# Search over biaxial strain in the (110) plane for the in-plane stress of LuRu3C (Pm-3m)

At which biaxial strain in the (110) plane does LuRu3C (Pm-3m) have an in-plane stress of -8.366 GPa? Tolerance 1.000 GPa. Runs use r2SCAN in VASP. The available settings are -2.4, -1.2, +1.2 and +2.4 %. Nothing in between can be run.

Initial setting -1.2 %. Got -5.944 GPa.

So far the value is too high. We know that more stretching needs more tensile stress. That points to -2.4 %, which gives -12.378 GPa.

The search ends here. The results for -2.4 % and -1.2 % bracket -8.366 GPa, but both miss the tolerance. -1.2 % comes closest with -5.944 GPa. A line through the two results hits -8.366 GPa near -1.7 %.